Finding the biaxial strain in the (0001) plane that gives ZrTa4C5 (R-3m) a target density

The density of ZrTa4C5 (R-3m) depends on the biaxial strain in the (0001) plane, and PBE runs in VASP 6.6.1 are used to find where it reaches 12.939 g/cm³, within 0.030 g/cm³. Runs are available only at the following settings: -3, -2, -1 and 0 %.

A first calculation at -3 % gives 13.095 g/cm³.

The result is too high, and because stretching a crystal usually lowers its density, the search moves to -1 %. This run gives 12.751 g/cm³.

Drawing a straight line through the last two results puts the target near -2.1 %. The next run uses -2 % and gives 12.921 g/cm³.

That lies within the tolerance, which ends the search.